## Finding the strain along [010] under uniaxial stress at which Al3GaP4 (Cm) reaches a given minimum direct gap

The task is to find the strain along [010] under uniaxial stress at which Al3GaP4 (Cm) has a minimum direct gap of 1.609 eV, within 0.020 eV. For this, calculations are made with PBE in GPAW 26.7.0. For the relaxation of the crystal structures, which was done before these calculations, PBEsol had been used. Runs are restricted to a fixed set of settings, namely 0, +1.2, +2.4 and +3.6 %.

First, the calculation is run at 0 %, giving 1.762 eV. A value that is too high was found at the first setting, which lies at the edge of the available range. All remaining candidates are on one side of it. +2.4 % is therefore chosen, and the result is 1.569 eV. The target lies between the results at 0 % and +2.4 %, so the next run is made at +1.2 %, between the two. It gives 1.669 eV. The target of 1.609 eV lies between the results for the neighbouring settings +1.2 % and +2.4 %, but neither result is within the tolerance. No setting meets the target. The closest is +2.4 %, with 1.569 eV. A straight line between the two results reaches the target at about +1.9 %.